# Locating the biaxial strain in the (11-20) plane at which CdS (wurtzite) attains a target volume per atom

The question addressed is which biaxial strain in the (11-20) plane brings the volume per atom of CdS (wurtzite) to 24.000 Å³, within 0.050 Å³. Answers are obtained from LDA calculations carried out in GPAW. Within this study, a crystal can be evaluated at -2.4, -1.2, 0, +1.2 and +2.4 % only.

The initial setting is 0 %. This gives 23.743 Å³. The result up to this point is too low. Given that stretching a crystal usually gives it more volume, the setting +1.2 % is examined next. It gives 23.985 Å³. With this result inside the tolerance, the search is complete after two runs.